This search fixes the biaxial strain in the (0001) plane for which WMoSe4 (P-6m2) reaches a maximum zone-centre phonon frequency without LO shift of 344.9 cm⁻¹, give or take 0.8 cm⁻¹. Calculations: PBE+D3(BJ), GPAW 26.7.0. The only settings we can calculate are 0, +1.5, +3 and +4.5 %.

Starting point 0 %. Result: 349.5 cm⁻¹.

Since the first run already uses an extreme setting and its value is too high, the search can only move one way. +3 % is next and gives 340.1 cm⁻¹.

The linear estimate from the last two runs points to +1.5 %. We run at +1.5 %, the closest setting we have, and get 345.2 cm⁻¹.

The result falls within the tolerance, and the search ends.